# Searching bismuth-doped crystals for a set change in volume per atom

Among 9 bismuth-doped crystals, the aim was a change in volume per atom of 0.863 % to within 0.100 %. Each candidate was calculated in turn with LDA in VASP.

The table below lists the distance to the site's neighbours of each candidate from earlier calculations.

| candidate | crystal structure | defect | mean distance to neighbours (Å) |
|---|---|---|---|
| TaNb2C3 | Immm | Bi-doped, +2% biaxial strain in the (001) plane, cell of 30 atoms | 2.34 |
| BaLaAuSi3 | Amm2 | Bi-doped, cell of 24 atoms | 2.74 |
| HfNbN2 | P-3m1 | Bi-doped, cell of 32 atoms | 2.39 |
| SiGeO4 | I4_1md | Bi-doped, cell of 36 atoms | 2.10 |
| Cd3TeS2 | P3m1 | Bi-doped, −3% biaxial strain in the (0001) plane, cell of 24 atoms | 2.77 |
| LiAsO3 | R-3 | Bi-doped, cell of 40 atoms | 2.08 |
| Si2GeSn | P-4m2 | Bi-doped, +2.4% biaxial strain in the (001) plane, cell of 32 atoms | 2.70 |
| SiGeSn2O8 | C2/m | Bi-doped, cell of 36 atoms | 2.15 |
| Zn5CdTe3S3 | P3m1 | Bi-doped, cell of 36 atoms | 2.61 |

We relied on a trend seen earlier for bismuth-doped crystals, where those with a larger distance to the site's neighbours mostly had a smaller change in volume per atom.

The first candidate was Bi-doped SiGeO4, with a change in volume per atom of 5.304 %.

The value exceeded the target, so we moved to a larger distance to the site's neighbours and took Bi-doped BaLaAuSi3 (2.74 Å), which gave 3.206 %.

This was too high, so the next candidate had a larger distance to the site's neighbours: Bi-doped Cd3TeS2, at 2.77 Å. It gave 0.883 %.

This was the crystal the search had been looking for, found after three runs.